# In search of the right thickness of a film with (100) faces: the density of states near the Fermi level of WSi2 (I4/mmm)

At which thickness of a film with (100) faces does the density of states near the Fermi level of WSi2 (I4/mmm) reach 0.86 states/eV per atom, within 0.02 states/eV per atom? Calculations with PBE in Quantum ESPRESSO are used to answer this question. Calculations are available only at the following settings: 4.8, 6.5, 8.1 and 9.7 Å.

At 8.1 Å, the starting point, the calculation returns 0.58 states/eV per atom. The result is too low. To learn which way the value moves, a second calculation is made at 9.7 Å, which returns 0.53 states/eV per atom. The change was in the wrong direction, and the next calculation is placed on the other side, at 6.5 Å. The result is 0.71 states/eV per atom. Since the value is approaching the target but has not reached it, the following run is at 4.8 Å. It returns 0.86 states/eV per atom. The value is acceptably close to 0.86 states/eV per atom, and no further runs are required.